We search 14 crystals that contain tin for one with an effective hole mass of 0.307 mₑ, within 0.020 mₑ, computing candidates one by one with GLLB-SC in GPAW. All crystal structures used here come from an earlier relaxation with PBE. The table below lists the band gap for each candidate, as known from earlier calculations.

```
candidate           band gap (eV)
Si2Ge3Sn (I-4m2)             0.46
Ge4SnTe4S (Cm)               0.69
Hf3SnO8 (P4/mmm)             3.61
GeSnSb4Te8 (P1)              0.37
Mg3SnPb2Se6 (C2/m)           1.35
SnC (P6_3mc)                 1.07
MgSn4Se2S3 (Cm)              0.56
BaAg2SnS4 (I222)             1.45
Li2ZnSnSe4 (I-4)             2.76
Si10GeSn (Cm)                0.88
Si21Ge2Sn (Cmm2)             0.55
Si9Sn (I-4)                  1.09
Si4SnC5 (P3m1)               1.66
Si4SnC5 (Cm)                 2.06
```

The choice is guided by earlier results for crystals that contain tin: where the band gap is larger, the effective hole mass is mostly larger as well.

1. Starting from Si4SnC5 (Cm), the calculated effective hole mass is 0.663 mₑ.
2. Above target, so we choose a smaller band gap. Ge4SnTe4S (0.69 eV) gives 0.173 mₑ.
3. A straight line through the last two results puts the target at a band gap of about 1.06 eV. Of the candidates left, SnC comes nearest with 1.07 eV, and it gives 0.195 mₑ.
4. Below target, so we choose a larger band gap. BaAg2SnS4 (1.45 eV) gives 0.509 mₑ.
5. The linear estimate from the last two results is a band gap of about 1.21 eV. Si9Sn, with 1.09 eV, is nearest among those left and gives 0.230 mₑ.
6. A linear estimate based on the last two results gives a band gap of about 1.19 eV. Of the remaining crystals, Mg3SnPb2Se6 is closest at 1.35 eV, and its result is 0.307 mₑ.

With this result, the crystal that was looked for is found after six runs.